**Picking one crystal from crystals of space group P4/mmm by its band gap**

Target: a band gap of 2.0 eV, within 0.1 eV, among 13 crystals of space group P4/mmm. Calculations run one candidate at a time, with r2SCAN+D3(BJ)-ATM in the unnamed code. From earlier calculations, formation energy for each candidate is as follows.

```
candidate   formation energy (eV/atom)
KLaHf2O6                         -3.58
LaYAl2O6                         -3.61
ScInN2                           -1.06
Pt8SiGe3                         -0.52
Zr3NbN4                          -1.78
K3Ta2NbSe9                       -0.93
SrLiO2                           -2.06
K3Ta2NbO9                        -2.91
Ba2TaAlO6                        -3.29
La6MgAl                          -0.13
Ba2NbAlO6                        -3.21
HfTiO4                           -3.38
K3Ta2NbS9                        -1.25
```

The choice follows earlier results for crystals of space group P4/mmm: those with a higher formation energy mostly have a smaller band gap.

The first candidate is Zr3NbN4. Its band gap comes out as 0.0 eV. Since the value is too low, KLaHf2O6 is tried next for its lower formation energy of -3.58 eV/atom. It gives 4.0 eV. A linear estimate from the last two results points to a formation energy near -2.68 eV/atom. The closest remaining candidate is K3Ta2NbO9, at -2.91 eV/atom, which gives 2.0 eV. That matches the target of 2.0 eV within the tolerance. Search done after three runs.